## Pressure as a handle on the density of HgCdTe2 (P-6m2)

Using PBE in Quantum ESPRESSO, we vary the pressure for HgCdTe2 (P-6m2) until its density comes to 7.05 g/cm³, within 0.02 g/cm³. The set of possible settings is limited to 0, 0.5, 1 and 2 GPa.

At 0 GPa, the first result is 6.56 g/cm³. So far the result is too low, and pressure raises the density. That points to 1 GPa as the next setting. It gives 6.84 g/cm³. A linear estimate from the last two runs puts the target near 1.75 GPa. We run at 2 GPa, the closest setting available, and get 7.05 g/cm³. This meets the target of 7.05 g/cm³ within the tolerance, so no further runs are needed. In total the search took three runs.